# Which biaxial strain in the (100) plane puts the in-plane stress of Zn5TeSe4 (I-4m2) where we want it

We want the biaxial strain in the (100) plane at which Zn5TeSe4 (I-4m2) has an in-plane stress of -1.16 GPa, give or take 0.30 GPa. The runs below use Stillinger-Weber in LAMMPS 22 Jul 2025. Only the following settings are available for the runs: -2, -1, +1 and +2 %.

The first run, at +2 %, gives 2.43 GPa.

The value so far is too high. Since more stretching needs more tensile stress, the next setting to try is +1 %, and that gives 1.25 GPa.

The linear estimate through the last two runs is about -1.0 %. Running the nearest setting, -1 %, gives -1.31 GPa.

That is within the tolerance, so the search stops here.

Below is a summary of every calculation mentioned above, listed in the order it was done.

| strain (%) | in-plane stress (GPa) |
|---|---|
| 2 | 2.43 |
| 1 | 1.25 |
| -1 | -1.31 |